Screening films with (11-20) faces for a target surface energy

Among 14 films with (11-20) faces, a crystal with a surface energy of 0.57 J/m², within 0.09 J/m², is sought. The candidates are calculated individually with PET-MAD-S 1.6 in UPET 0.3.1. Earlier calculations provide the mean nearest-neighbour distance for every candidate, as given in the following table.

```
candidate          crystal structure   film  mean nearest-neighbour distance (Å)
MgB2(11-20)                   P6/mmm  7.7 Å                               1.9122
InCuO2(11-20)                   R-3m  5.0 Å                               1.8853
TaVN2(11-20)                   P-6m2  4.3 Å                               2.0057
ZrMoN2(11-20)                  P-6m2  4.4 Å                               2.1079
Pb2PF(11-20)                    R-3m  6.2 Å                               2.5936
AlGaSbAs(11-20)                 P3m1  8.5 Å                               2.4893
GaIn2SbP2(11-20)                P3m1  8.5 Å                               2.5064
LiSiGe(11-20)                    R3m  5.8 Å                               2.4891
Zn2HgTe2Se(11-20)               P3m1  6.4 Å                               2.5628
Cd2TeS(11-20)                    R3m  4.4 Å                               2.5468
In2SbP(11-20)                   P3m1  6.6 Å                               2.6034
Mg2ZnHgTe4(11-20)                R3m  9.1 Å                               2.7042
Ga3As2N(11-20)                  P3m1  5.6 Å                               2.1663
Li2Pt(11-20)                  P6/mmm  6.3 Å                               2.4394
```

The selection is guided by a trend seen in earlier results for films with (11-20) faces: those with a larger mean nearest-neighbour distance tend to have a lower surface energy. Calculation begins with MgB2(11-20), which gives 2.50 J/m². The value lies above the target. Moving to a larger mean nearest-neighbour distance, the next choice is LiSiGe(11-20) (mean nearest-neighbour distance: 2.4891 Å), with the result 0.93 J/m². From the last two results, a straight line indicates a mean nearest-neighbour distance of roughly 2.6214 Å. In2SbP(11-20), whose mean nearest-neighbour distance of 2.6034 Å is nearest among those left, gives 0.47 J/m². On a linear estimate from the last two results, a mean nearest-neighbour distance of roughly 2.5786 Å is required. The nearest remaining candidate is Pb2PF(11-20), at 2.5936 Å, which yields 0.62 J/m². Since the value is sufficiently close to the target of 0.57 J/m², this is the crystal that was being looked for. The search required four runs.